# Tuning the mean nearest-neighbour distance of LiScS2 (R-3m) by biaxial strain in the (0001) plane

At what biaxial strain in the (0001) plane does LiScS2 (R-3m) have a mean nearest-neighbour distance of 2.573 Å, within 0.002 Å? Calculations with PBE in CP2K answer this. Calculations are available only at the following settings: -3, -2, -1 and 0 %.

A first calculation at −1 % returns 2.594 Å.

At this point the value is too high. From physics, stretching a crystal usually moves its atoms apart, so −3 % comes next, with a result of 2.572 Å.

Here the result is close enough to 2.573 Å to fall within the tolerance, which ends the search.